To find the biaxial strain in the (0001) plane that brings the maximum zone-centre phonon frequency without LO shift of TaN (WC type) to 569.1 cm⁻¹ within 2.0 cm⁻¹, a series of PBEsol calculations was run in Quantum ESPRESSO. Calculations are, however, available only at -3, -2, -1 and 0 %, so the answer must be drawn from these settings alone.

Starting at 0 %, one obtains 557.5 cm⁻¹. -1 % is taken next, because the first run, made at the outermost setting, returned a value that was too low and so left only one direction open. The value at -1 % is 569.0 cm⁻¹. As this is within the tolerance of the target, the search is complete, having required two runs in all.